Among 9 cadmium-doped crystals, we looked for a crystal with a substitution energy of 0.7 eV, within 0.1 eV. Each candidate was calculated separately with r2SCAN in the unnamed code.

Before the search began, we collected the distance to the site's neighbours of each candidate from earlier calculations, as shown in the table.

```
candidate,crystal structure,defect,mean distance to neighbours (Å)
Mg2ZnO3,P-3m1,"Cd-doped, cell of 36 atoms",2.2158
Co,fcc,"Cd-doped, cell of 27 atoms",2.5817
NaAu2,cubic Laves,"Cd-doped, cell of 24 atoms",3.2789
Al7Si,P4/mmm,"Cd-doped, cell of 64 atoms",2.8687
AlFeCo2,Heusler,"Cd-doped, cell of 32 atoms",2.5351
GaAlP2,R3m,"Cd-doped, cell of 28 atoms",2.5328
Sc4In3N7,C2/m,"Cd-doped, cell of 28 atoms",2.3852
Al12CuRu,Amm2,"Cd-doped, cell of 56 atoms",2.9194
NbN,WC type,"Cd-doped, cell of 36 atoms",2.3764
```

For cadmium-doped crystals, earlier results had shown that the distance to the site's neighbours and the substitution energy mostly moved in opposite directions, with a larger distance to the site's neighbours giving a lower substitution energy. We relied on this when choosing. First, Cd-doped NbN was calculated, giving a substitution energy of 5.3 eV. That was too high, so a crystal with a larger distance to the site's neighbours came next: Cd-doped NaAu2, whose distance to the site's neighbours was 3.2789 Å. It gave 0.7 eV. That result matched 0.7 eV within the tolerance, so the search stopped after two runs.